# Screening crystals of two elements by minimum direct gap

We calculate the minimum direct gap of 15 crystals of two elements one after another, with RPBE in VASP, until one lands within 0.20 eV of 0.87 eV.

Each candidate already has a calculated volume per atom. The values are these:

| candidate | structure | volume per atom (Å³) |
|---|---|---|
| SnO2 | rutile | 12.858 |
| Al2O3 | R-3c | 8.920 |
| BeO | wurtzite | 7.193 |
| SnC | P6_3mc | 16.850 |
| SiGe | P3m1 | 22.571 |
| MgO | wurtzite | 12.499 |
| CdF2 | fluorite | 14.499 |
| MgO2 | Pa-3 | 10.085 |
| RuSi | P2_13 | 13.444 |
| GaN | NiAs type | 10.231 |
| InP | zinc blende | 27.220 |
| GeO2 | rutile | 10.118 |
| CeO2 | fluorite | 13.908 |
| RuP2 | Pnnm | 14.878 |
| GaN | zinc blende | 12.035 |

For crystals of two elements, earlier results link a larger volume per atom to a smaller minimum direct gap in most cases. The search uses this to pick candidates.

The first calculation treats CeO2 and yields 1.88 eV.

That is too high, so the next candidate has a larger volume per atom: SnC, at 16.850 Å³. It gives 0.58 eV.

The linear estimate from the last two results is a volume per atom of about 16.194 Å³. The nearest remaining candidate is RuP2, at 14.878 Å³, which gives 0.94 eV.

That is within the tolerance, so this crystal is the one sought. The search stops here.